We looked among 9 crystals that contain gallium for one whose Young's modulus came to 117.7 GPa, within 2.0 GPa, calculating one candidate after another with PET-OMat-S+D3(BJ) in UPET. Previous calculations supplied the starting point, namely the mean nearest-neighbour distance of each candidate, listed here.

| candidate | mean nearest-neighbour distance (Å) |
|---|---|
| Ga2AsP (Pmn2_1) | 2.38 |
| Ga5InAs3P3 (P3m1) | 2.40 |
| Ga3InSb4 (P-43m) | 2.69 |
| GaAlAs2 (R3m) | 2.46 |
| GaP (R-3m) | 2.29 |
| Ga3InAs4 (P-4m2) | 2.49 |
| Ga5CuS8 (P-42m) | 2.27 |
| Ga2InSe3 (Cm) | 2.52 |
| Al2Ga2InP5 (R3m) | 2.37 |

This rule held for crystals that contain gallium in earlier results: those with a larger mean nearest-neighbour distance mostly had a lower Young's modulus. It shaped the order of the search.

1. The first candidate was Ga3InAs4, with a Young's modulus of 83.9 GPa.
2. The value was too low, pointing to a smaller mean nearest-neighbour distance. The next candidate, GaP with 2.29 Å, gave 118.8 GPa.

That was close enough to 117.7 GPa, so this crystal was the one the search had been looking for. It took two runs.